Effect of pressure on the minimum direct gap of Sr2ZrTiO6 (I4/m)

To find the pressure that gives Sr2ZrTiO6 (I4/m) a minimum direct gap of 2.806 eV (within 0.007 eV), we ran a series of PW91 calculations in FLEUR. Structural relaxation was done separately, with PBEsol, ahead of the calculations reported here. Only the settings 0, 1.5, 3 and 6 GPa can be used here, so any value in between has to be judged from these runs.

We start at 0 GPa. This gives 2.759 eV. We began at the edge of the range of settings, and the value fell short. The search can only continue on the remaining side, and the next candidate is 1.5 GPa, giving 2.792 eV. We moved toward the target but did not reach it, so we continue to 3 GPa. The result is 2.825 eV. No setting meets the tolerance. The target of 2.806 eV lies between the results for 1.5 GPa and 3 GPa, which are neighbours among the available settings, but neither is close enough. The closest is 1.5 GPa, at 2.792 eV. A straight line between the two results reaches the target at about 2.1 GPa.